The question here is at which pressure the mean nearest-neighbour distance of Cu2AgSn (F-43m) reaches 2.67 Å, within 0.01 Å. We answer it with PW91 calculations in GPAW 26.7.0. Keep in mind that calculations can be run only at 0, 4, 8 and 16 GPa, so the answer has to be one of these settings.

At 0 GPa, the first calculation gives 2.78 Å.

The result so far is too high, and pressure usually brings the atoms closer together. On that basis the search continues with 8 GPa, which returns 2.71 Å.

The last two points, joined by a straight line, suggest about 12.6 GPa. We take the nearest available setting, 16 GPa, which gives 2.67 Å.

The result lies within the tolerance, which completes the search after three runs.

The runs discussed above are listed in the table that follows, in the order they were performed.

| pressure (GPa) | mean nearest-neighbour distance (Å) |
|---|---|
| 0 | 2.78 |
| 8 | 2.71 |
| 16 | 2.67 |